Searching crystals of space group P-43m that contain germanium for a target Young's modulus

To find a Young's modulus of 121 GPa within 8 GPa among 14 crystals of space group P-43m that contain germanium, the candidates are calculated one by one with MACE-MPA-0 in MACE.

Earlier calculations give the formation energy of each candidate, listed in the following table.

| candidate | formation energy (eV/atom) |
|---|---|
| Ge4SnPb3 | 0.1996 |
| Ge7C | 0.2647 |
| W4GeC3 | 0.6478 |
| Zr3GeO8 | -3.1067 |
| Ge5Sn3 | 0.0362 |
| GeSn3Pb4 | 0.2125 |
| GeSn4C3 | 0.6908 |
| Si5Ge3 | 0.0198 |
| Zr3Ge4Sn | 0.2856 |
| Si3Ge5 | 0.0168 |
| Hf4Ni4Si3Ge | -0.7591 |
| Hf4Ni4SiGe3 | -0.7301 |
| Nb4Co4SiGe3 | -0.4333 |
| Si7Ge | 0.0073 |

For crystals of space group P-43m that contain germanium, earlier results indicate that the formation energy and the Young's modulus mostly move in opposite directions: a higher formation energy tends to accompany a smaller value of Young's modulus. The choice of candidates follows this.

Starting with Si3Ge5, the Young's modulus is found to be 109 GPa. To raise the value, the next candidate is Si7Ge, with a lower formation energy of 0.0073 eV/atom. Its result is 120 GPa. This is the crystal that was looked for, and the search ends.